Here the share of B replaced by Al is varied until the calculated Poisson's ratio of BAs (zinc blende) lies within 0.006 of 0.257. All runs use PBE in VASP. The available settings are 0, 25, 50, 75 and 100 %, and runs at any other setting are not possible.

At 75 %, the starting point, the result is 0.239.

As the result is too low and the direction of change is not yet known, the workflow tries 50 % next and obtains 0.220.

Drawing a straight line through the two most recent results puts the target near 99 %, so the next run uses the closest available setting, 100 %, and obtains 0.253.

Since the result falls inside the tolerance, the search is complete after three runs.

Taken together, the runs described in this section are summarised below in the order in which they were made.

| share replaced (%) | Poisson's ratio |
|---|---|
| 75 | 0.239 |
| 50 | 0.220 |
| 100 | 0.253 |